**Status of the search among crystals of four elements for a wanted maximum zone-centre phonon frequency without LO shift**

The question is which of 15 crystals of four elements has a maximum zone-centre phonon frequency without LO shift of 401.3 cm⁻¹, within 50.0 cm⁻¹. I answer it by calculating the candidates one after another with PET-OMat-S in UPET.

The table below gives the mean nearest-neighbour distance of each candidate, as known from earlier calculations.

| candidate | structure | mean nearest-neighbour distance (Å) |
|---|---|---|
| Co4NiCu2Ru | P2/m | 2.5170 |
| YGa2Ni2C | I4/mmm | 2.1976 |
| Zn4SnTeSe4 | R3m | 2.5046 |
| Al2InAs2N | I-4m2 | 2.2762 |
| ZrHf5CN5 | Cm | 2.2542 |
| Na4PdPtC4 | P-3m1 | 1.9730 |
| Ba2ScTaS6 | R-3 | 2.6063 |
| Al3FeNi3Ag | P4mm | 2.4896 |
| Cs2GePbI6 | P4/mmm | 3.3030 |
| LaAl2FeO6 | R32 | 1.9666 |
| Sr4NbSbS8 | C2/m | 2.6379 |
| In2Co2AgAu | P-6m2 | 2.6300 |
| Zr3TiZnAl3 | Pm | 2.8917 |
| GaInBiAs | Pmm2 | 2.6589 |
| CrNiC2O6 | R-3 | 1.4679 |

I used a trend from earlier results for crystals of four elements. Those with a larger mean nearest-neighbour distance mostly have a lower maximum zone-centre phonon frequency without LO shift.

Starting with Sr4NbSbS8, I get 347.2 cm⁻¹ for the maximum zone-centre phonon frequency without LO shift.

Since the result is too low, I moved to Ba2ScTaS6, whose mean nearest-neighbour distance is smaller at 2.6063 Å. The result is 424.6 cm⁻¹.

The calculation for Ba2ScTaS6 gives 424.6 cm⁻¹, which meets the target. I needed two runs.